How the biaxial strain in the (001) plane controls the extinction coefficient at 193 nm of MgSe (zinc blende)

Our question concerns MgSe (zinc blende): what biaxial strain in the (001) plane brings its extinction coefficient at 193 nm to 0.747, give or take 0.007? To find out, we run r2SCAN (shifted to the DSH gap) calculations in VASP 6.6.1. For this task, the runs have been set up at -3, -1.5, 0, +1.5 and +3 % and at no other settings.

We begin with a run at 0 %, which gives 0.801. The value lies above the target. Since one run does not show the direction, we try +3 % next, which gives 0.874. The last step went the wrong way, so we try -3 %, on the other side, which gives 0.743. Since the value now falls within the tolerance, no further runs are needed, and the search finishes after three runs.

Taken together, the calculations above make up the following list of runs, given in chronological order.

<table>
<tr><th>strain (%)</th><th>extinction coefficient at 193 nm</th></tr>
<tr><td>0</td><td>0.801</td></tr>
<tr><td>3</td><td>0.874</td></tr>
<tr><td>-3</td><td>0.743</td></tr>
</table>